The biaxial strain in the (010) plane at which Ta2O5 (Cmmm) reaches a set density

Runs with LDA in VASP are used to find the biaxial strain in the (010) plane at which Ta2O5 (Cmmm) reaches a density of 7.701 g/cm³. A deviation of up to 0.008 g/cm³ is accepted. Calculations are available only at -1.5, -1, -0.5 and 0 %.

A first calculation at -1 % yields 7.813 g/cm³.

A result that is too high calls for a change of setting. The change is chosen because stretching a crystal usually lowers its density. 0 % is taken next. It yields 7.706 g/cm³. The target of 7.701 g/cm³ is met at 0 %, with 7.706 g/cm³. In total, two runs were needed.